Here we have 11 films that contain phosphorus, and we want the one whose ionisation energy is 5.50 eV, within 0.08 eV. We'll compute ionisation energy candidate by candidate with PBEsol in VASP 6.6.1. Earlier calculations give us the mean nearest-neighbour distance for each candidate, listed here:

| candidate | crystal structure | film | mean nearest-neighbour distance (Å) |
|---|---|---|---|
| Na4HgP2(11-20) | R-3m | 12.4 Å | 2.6410 |
| In3SbAsP(010) | Imm2 | 6.5 Å | 2.6275 |
| Ga4InAs2P3(11-20) | R3m | 4.0 Å | 2.3386 |
| Y3P3Se2O10(100) | – | 10 Å, Se at the surface | 1.7433 |
| Ga3In2As3P2(010) | Imm2 | 4.1 Å | 2.3989 |
| In3Sb2P(11-20) | P3m1 | 6.7 Å | 2.6810 |
| Al2Ga2AsP2Cl3(100) | – | 10 Å, As at the surface | 2.3588 |
| Ca4SbPO(100) | I4mm | 4.5 Å | 2.4998 |
| Al2Ga2InP5(100) | Imm2 | 5.9 Å | 2.3697 |
| MgSiP2(110) | I-42d | 4.1 Å | 2.2336 |
| Al2SbP(110) | – | 9 Å, P at the surface | 2.4492 |

So to pick the next candidate, we lean on what earlier results show for films that contain phosphorus: those with a larger mean nearest-neighbour distance mostly have a lower ionisation energy.

Our first calculation is for Al2Ga2AsP2Cl3(100), and it gives 5.36 eV.

Too low. Next is Ga4InAs2P3(11-20), whose mean nearest-neighbour distance is smaller at 2.3386 Å, and it gives 5.41 eV.

Since the result is below the target, we pick MgSiP2(110) with its smaller mean nearest-neighbour distance of 2.2336 Å. That gives 5.64 eV.

So here's where we ended up after three runs. Going by the results and the rule we searched with, the crystal we want should have a mean nearest-neighbour distance between 2.2336 Å and 2.3386 Å. None of the candidates we haven't tried falls in that window, though. The closest we got was Ga4InAs2P3(11-20), at 5.41 eV.